The aim is to find which of 11 crystals that contain silicon has a volume per atom of 11.54 Å³, to within 0.20 Å³. The volume per atom is calculated with r2SCAN in the unnamed plane-wave code, one candidate at a time.

The table below gives the known mean atomic mass of each candidate.

| candidate | structure | mean atomic mass (u) |
|---|---|---|
| ZrTiSiN | R3m | 45.30 |
| Hf2Ti5NbSi8 | Pmm2 | 57.12 |
| TaSiC2 | R3m | 58.26 |
| Cu2HgSiTeSeS2 | Cm | 78.31 |
| RhSi | Pnma | 65.50 |
| SiGeSnCO8 | Imm2 | 29.95 |
| Ni2RuSi3 | P-4m2 | 50.45 |
| ZrHfSi2SeS | Imm2 | 72.82 |
| Nb3Ru3Si2GeSn | Pm | 82.94 |
| ZrNiSi4 | R-3m | 43.71 |
| MoSiAs | P4/nmm | 66.32 |

Among crystals that contain silicon, a higher mean atomic mass has mostly gone with a larger volume per atom in earlier results, and the choice of candidates is guided by this.

The search starts with ZrHfSi2SeS, which gives 17.91 Å³. The result is above the target, which points to a crystal with a lower mean atomic mass. ZrNiSi4, whose mean atomic mass is 43.71 u, gives 15.62 Å³. Since the result exceeds the target, SiGeSnCO8 is chosen next for its lower mean atomic mass of 29.95 u. Its value is 11.66 Å³. This is the crystal sought, as its value is close enough to 11.54 Å³.